For Sr2HfTiO6 (Amm2), the band gap depends on the biaxial strain in the (001) plane. The aim is a band gap of 2.858 eV, within 0.020 eV. We calculate it with PBEsol in the unnamed code. Only the settings -1.5, 0, +1.5 and +3 % can be computed. Values between them are not available.

A first calculation at +3 % yields 2.529 eV. The value from the first run is too low. That run used the outermost setting, so nothing lies further in that direction. We therefore turn to +1.5 %, and obtain 2.655 eV. The last two runs define a straight line. It meets the target at roughly -0.9 %. The closest setting available is -1.5 %, with a result of 2.863 eV. This lies within the tolerance of the target, so the search ends.